The aim is the share of Cd replaced by Zn at which the density of CdCuAg (Imma) comes to 9.082 g/cm³, within 0.050 g/cm³. The runs use PBEsol in VASP 6.6.1. No setting other than 0, 25, 50, 75 and 100 % can be run.

The first run, at 75 %, gives 8.860 g/cm³. One run cannot show the direction for a value below the target. A run at 25 % is added and gives 9.330 g/cm³.

Drawing a straight line through the last two points puts the target near 51 %. At 50 %, the nearest available setting, the value is 9.092 g/cm³. This is within the tolerance, so the search ends.